The mean nearest-neighbour distance of GaIn2Cu3Se6 (P-4m2) depends on the biaxial strain in the (001) plane. The aim is a value of 2.482 Å, within 0.001 Å. The runs use SevenNet-0 in SevenNet 0.13.0. Calculations are available only at -1, -0.5, 0, +0.5 and +1 %.

The first run is at 0 %. It gives 2.476 Å. A result that is too low calls for a change of setting. The change is chosen because stretching a crystal usually moves its atoms apart. +0.5 % is taken next. It yields 2.479 Å. A straight line through the last two runs reaches the target at about +1.00 %. The nearest available setting is +1 %. It gives 2.482 Å. The result matches the target of 2.482 Å within the tolerance. No further run is needed.